Target mean nearest-neighbour distance of Y2InN3 (P-3m1): scan over pressure

The task was to find the pressure at which the mean nearest-neighbour distance of Y2InN3 (P-3m1) reached 2.3443 Å, within 0.0030 Å. This was answered with calculations using PBEsol in VASP 6.6.1. The available settings were 0, 5, 10 and 15 GPa, and no runs were made at other values.

The search began with a run at 0 GPa and a result of 2.3839 Å. So far the value had been too high. It is established that pressure usually brings the atoms closer together, so 10 GPa was chosen for the next run, and it gave 2.3424 Å. With this result inside the tolerance, the search was complete after two runs. By interpolating between the runs, we estimated that exactly 2.3443 Å lay at about 9.54 GPa.